We seek the pressure at which ZnF2 (rutile) has a lattice parameter a of 4.70 Å, to within 0.01 Å, and determine it with PET-MAD-S 1.6 calculations in UPET. We are restricted to the settings 0, 4, 8 and 16 GPa, since these are the only ones for which calculations can be run.

The search starts at 8 GPa, where the calculation gives 4.59 Å.

It helps here to recall that pressure usually shortens the lattice parameters. The value obtained so far is too low, so the next run uses 0 GPa, on the side this indicates, and yields 4.70 Å. With this result inside the tolerance, the search is complete. It took two runs.